At which strain along [11-20] under uniaxial stress does the density of Hg2TeSe (P3m1) come to 7.98 g/cm³, within 0.01 g/cm³? This is determined from PBEsol calculations carried out in Quantum ESPRESSO. Within the present scheme, calculations are possible exclusively at -2.4, -1.2, 0, +1.2 and +2.4 %.

The initial run is made at 0 % and yields 7.92 g/cm³. The current value is too low. It is known that stretching a crystal usually lowers its density. The search therefore moves to -1.2 %, which yields 7.95 g/cm³. From a linear estimate based on the last two runs, the target lies at about -2.4 %. The next run is therefore made at -2.4 %, the nearest available setting, and gives 7.98 g/cm³. Since this is within the tolerance, the search terminates here, having required three runs.

The table below lists every run from the preceding description, ordered by time of execution.

| strain (%) | density (g/cm³) |
|---|---|
| 0 | 7.92 |
| -1.2 | 7.95 |
| -2.4 | 7.98 |